Calculations with PBEsol in Quantum ESPRESSO 7.5 were used to find the pressure at which AlSb (zinc blende) has a longitudinal speed of sound of 4.812 km/s, within 0.020 km/s. Runs can only be carried out at the following settings: 0, 2, 4 and 6 GPa.

First, a run at 6 GPa was made, giving 5.020 km/s. Since the first run already used an extreme setting and its value came out too high, the search could only continue in one direction. The next run was made at 2 GPa, which gave 4.809 km/s. With this result the target of 4.812 km/s is reached within the tolerance, and the search was ended after two runs. From interpolation between the runs, about 2.06 GPa would be needed for exactly 4.812 km/s.